## Dependence of the density of HfSn3S8 (P-4m2) on pressure

Calculations with r2SCAN+D3(BJ) in the unnamed code are used to identify the pressure that brings the density of HfSn3S8 (P-4m2) to 5.152 g/cm³, within 0.020 g/cm³. The set of permitted settings comprises 0, 1.5, 3, 4.5 and 6 GPa and nothing beyond these.

The starting point is 1.5 GPa, which gives 5.032 g/cm³. The result so far is too low. The relation that pressure raises the density determines the side on which the search continues, and the calculation at 4.5 GPa yields 5.256 g/cm³. A straight line through the last two runs reaches the target at about 3.1 GPa. The nearest available setting is 3 GPa, which gives 5.152 g/cm³. This agrees with the target within the tolerance, so no further calculation is required.

All of the runs are collected below, in the sequence in which they were made.

```
pressure (GPa)  density (g/cm³)
1.5                       5.032
4.5                       5.256
3                         5.152
```